Suppose we need the volume per atom of BiBrO (P4/nmm) to be 20.646 Å³, to within 0.030 Å³. At which share of Bi replaced by Sb does that happen? Calculations with SevenNet-l3i5+D3(BJ) in SevenNet 0.13.0 can tell us. Keep in mind that runs can only be done at the following settings: 0, 25, 50, 75 and 100 %.

Starting at 25 %, the result is 20.438 Å³.

Since the result is too low and a single run cannot show the direction, we try 0 % next, which gives 20.654 Å³.

That is within the tolerance of the target, so the search is finished.

By interpolating between the runs, we estimate that exactly 20.646 Å³ is reached at about 0.9 %.